Pressure required for a target volume per atom in NbMoTe2Se2 (P-6m2)

Calculations with PBE+D3(BJ) in VASP are used to find the pressure at which NbMoTe2Se2 (P-6m2) has a volume per atom of 20.71 Å³, within 0.08 Å³. The available settings are limited to 0, 1.5, 3 and 4.5 GPa.

At 3 GPa, a value of 21.15 Å³ is obtained in the first run. Because pressure lowers the volume per atom, and the value so far is too high, the search was moved to 4.5 GPa. A value of 20.69 Å³ was found. The target of 20.71 Å³ is thereby met within the tolerance. No further runs are needed. An interpolation between the runs gives about 4.43 GPa for exactly 20.71 Å³.